# Among crystals of three elements, one crystal with the wanted band gap

The aim is to find, among 12 crystals of three elements, one with a band gap of 2.462 eV within 0.100 eV. Candidates are calculated one at a time with LDA in FLEUR. The crystal structures had been relaxed beforehand with a different method, HSE06.

Known values of the mean atomic mass for the candidates are as follows.

| candidate | mean atomic mass (u) |
|---|---|
| TiZnO3 (I4/mcm) | 32 |
| ZnGeSb2 (I-42d) | 95 |
| Sr2MgS3 (P-3m1) | 49 |
| ZrTiO4 (Pmma) | 34 |
| MgCd3S4 (P-43m) | 61 |
| BaPb3O4 (I4mm) | 103 |
| InAsO3 (R3m) | 48 |
| MgCdS2 (P-4m2) | 50 |
| ZnGeAs2 (I-42d) | 72 |
| InSbF6 (R-3) | 44 |
| AlAgS2 (P3m1) | 50 |
| AlAuSe2 (I-42d) | 95 |

Among crystals of three elements, a higher mean atomic mass has in earlier results mostly gone with a smaller band gap. The search makes use of this. For the first candidate, BaPb3O4, the band gap is found to be 1.935 eV. The value lies below the target. The next candidate has a lower mean atomic mass: ZnGeSb2, at 95 u, which gives 0.000 eV. The result for ZnGeSb2 does not follow the rule of thumb and lies further from the target. Factors other than the mean atomic mass must matter, so the search is continued. As the value is below the target, InSbF6 is tried next, having a lower mean atomic mass (44 u). It yields 3.671 eV. The last two results, joined by a straight line, point to a mean atomic mass near 61 u. The closest remaining candidate, MgCd3S4 (61 u), gives 1.353 eV. Since the result is too low, InAsO3 is chosen next for its lower mean atomic mass of 48 u. The result is 2.473 eV. This matches the target of 2.462 eV within the tolerance, so the search is complete.